I searched for the share of Se replaced by Te at which the calculated band gap of HfSeS (single layer) equals 1.00 eV within 0.03 eV. All runs used PBE in CP2K. Only a fixed set of settings could be run, namely 0, 33.3, 50, 83.3 and 100 %.

The first run, at 33.3 %, gave 0.70 eV. The result lay below the target, and with only one run the direction was unclear. A run at 50 % gave 0.66 eV. The change went the wrong way. A run at 0 %, in the opposite direction, gave 1.01 eV. With this value inside the tolerance, I ended the search, having made three runs. Between the runs, the value of 1.00 eV would be met exactly at roughly 1.1 %.